This search looks among 10 crystals that contain silver for one with a bulk modulus of 86.59 GPa, within 5.00 GPa. Candidates are calculated one by one with MACE-MPA-0 in MACE.

The formation energy of every candidate is known from earlier calculations. We list them below.

\begin{tabular}{lrr}
\hline
candidate & structure & formation energy (eV/atom) \\
\hline
NiCu4AgSn2 & Pm & 0.011 \\
CuAgPtIr & P3m1 & 0.149 \\
AgMo & Cmmm & 0.501 \\
NaAgGeO3 & Pmm2 & -1.349 \\
Co2Cu2Ag & C2/m & 0.275 \\
Ga2Cu3Ag3 & P-6m2 & 0.015 \\
Ni3Cu2Ag3Sn4 & P2/m & 0.002 \\
Al5Ag & P2/m & 0.004 \\
Mn2CoAgSb2 & R3m & 0.037 \\
Y3Zn2Ag & P4/mmm & -0.366 \\
\hline
\end{tabular}

Earlier results for crystals that contain silver show a trend. Those with a higher formation energy mostly have a higher bulk modulus. We use this to guide the choice.

The search begins with AgMo. Its bulk modulus is 182.85 GPa.

This is too high, so the next candidate has a lower formation energy: Y3Zn2Ag, with −0.366 eV/atom. It gives 59.55 GPa.

A straight line through the last two points suggests a formation energy of about −0.176 eV/atom. The candidate left that comes nearest is Ni3Cu2Ag3Sn4, with 0.002 eV/atom. It gives 66.99 GPa.

The result is below the target. The next choice is Co2Cu2Ag, with a higher formation energy of 0.275 eV/atom. It gives 128.00 GPa.

By a linear estimate, the target needs a formation energy of about 0.090 eV/atom. Among the remaining crystals, Mn2CoAgSb2 is closest at 0.037 eV/atom. Its result is 85.94 GPa.

The value fits the target within the tolerance. The search ends after five runs.